Finding the share of S replaced by Se at which LiSbS2 (P2_1/m) reaches a target lattice parameter a

Sought: the share of S replaced by Se that brings the lattice parameter a of LiSbS2 (P2_1/m) to 5.7353 Å, within 0.0090 Å. Each run uses PBE in GPAW. Runs are restricted to 0, 25, 50, 75 and 100 %, and the search is confined to these settings.

The search begins at 75 %, with a result of 5.7641 Å. That lies above the target. To find the direction, a second run is made at 25 %, and it gives 5.6850 Å.

By a straight line through the last two runs, the target lies at about 57 %. Taking the nearest setting, 50 %, the result is 5.7382 Å. That result is within the tolerance, and the search stops after three runs.